### Screening crystals that contain germanium by volume per atom

Among 13 crystals that contain germanium, which one reaches a volume per atom of 20.33 Å³ within 0.08 Å³? The volume per atom is calculated for a single candidate at a time, using Tersoff in LAMMPS. The mean atomic mass of each candidate is already known and is listed below.

```
candidate	mean atomic mass (u)
Si13Ge3 (Pm)	36.4
Si7Ge (Pmm2)	33.7
Si13Ge3 (Cm)	36.4
SiGe (zinc blende)	50.4
Si3Ge (P-6m2)	39.2
SiGe4 (C2/m)	63.7
Si3Ge5 (R3m)	55.9
Si3Ge2 (R3m)	45.9
Si5Ge (Cm)	35.5
Si7Ge (Amm2)	33.7
SiGe7 (P-4m2)	67.1
SiGe11 (P3m1)	68.9
SiGe (R-3m)	50.4
```

Within crystals that contain germanium, earlier results show the mean atomic masses and volumes per atom mostly rising together, with a higher mean atomic mass usually meaning a larger volume per atom. This is what guides our choice.

1. We start with SiGe11, which gives 22.39 Å³.
2. That is too high, so next comes a crystal with a lower mean atomic mass: Si5Ge, whose mean atomic mass is 35.5 u. It gives 22.42 Å³.
3. The rule of thumb fails for Si5Ge, whose result lies further from the target. So the mean atomic mass is not all that counts. We continue. To bring the result down, we choose Si7Ge (Pmm2), whose mean atomic mass is lower at 33.7 u. The calculation gives 20.33 Å³.

This crystal meets the target of 20.33 Å³ within the tolerance, which ends the search after three runs.